Setting the uniaxial stress of TiSiC2 (R3m) by adjusting the strain along [0001] under uniaxial stress

The uniaxial stress of TiSiC2 (R3m) depends on the strain along [0001] under uniaxial stress, and the task is to find the setting at which it equals -4.0 GPa within 0.6 GPa. All calculations use r2SCAN+D3(BJ)-ATM in the unnamed plane-wave code. For this question, the available settings are -1.6, -0.8, +0.8 and +1.6 %. Runs at any setting in between cannot be made.

The search begins at -0.8 %, where the result is -2.8 GPa.

More stretching needs more tensile stress, as is known from physics. With the current value too high, this fixes the side on which the next setting lies, and -1.6 % was therefore run. Its result was -5.6 GPa. Since the target of -4.0 GPa falls between the results for -1.6 % and -0.8 %, and these are neighbouring settings, no setting in between is available to try. Neither result is within the tolerance, so the search stops here. The better of the two is -0.8 %, with -2.8 GPa, and interpolating linearly gives about -1.14 % as the point where the target would be met.